To find which of 9 crystals of 5 elements reaches a band gap of 1.25 eV within 0.05 eV, we ran PBE+rVV10L calculations in VASP, one candidate at a time. The structures used here had been relaxed beforehand with PBE+D3(BJ). For each candidate, the mean atomic mass was known beforehand:

```json
[
  {"candidate": "Al2AsPSe4S4", "structure": "P2", "mean atomic mass (u)": 50.3},
  {"candidate": "Al3GaIn4Se4S4", "structure": "Pm", "mean atomic mass (u)": 65.9},
  {"candidate": "Nb2WSnSe4S4", "structure": "Pmm2", "mean atomic mass (u)": 77.7},
  {"candidate": "Nb2Mo2TeSe6S", "structure": "P3m1", "mean atomic mass (u)": 84.3},
  {"candidate": "Hf3Sn3Te4Se2S6", "structure": "P3", "mean atomic mass (u)": 97.4},
  {"candidate": "AlGa3In4Se4S4", "structure": "Pm", "mean atomic mass (u)": 71.2},
  {"candidate": "Zr2TiSnN4Cl4", "structure": "Fmm2", "mean atomic mass (u)": 45.6},
  {"candidate": "Al2AsPSe4S4", "structure": "P-4", "mean atomic mass (u)": 50.3},
  {"candidate": "AlGaIn2Se2S2", "structure": "Pm", "mean atomic mass (u)": 68.6}
]
```

The choice followed earlier results for crystals of 5 elements, in which a higher mean atomic mass was mostly accompanied by a smaller band gap. The first candidate was AlGaIn2Se2S2, and its band gap came out as 0.96 eV. Too low. The next candidate, Al3GaIn4Se4S4, had a lower mean atomic mass of 65.9 u and came out at 1.05 eV. The result fell short of the target, so we went to Al2AsPSe4S4 (P-4), whose mean atomic mass of 50.3 u is lower. It gave 1.27 eV. This crystal met 1.25 eV, which ended the search after three runs.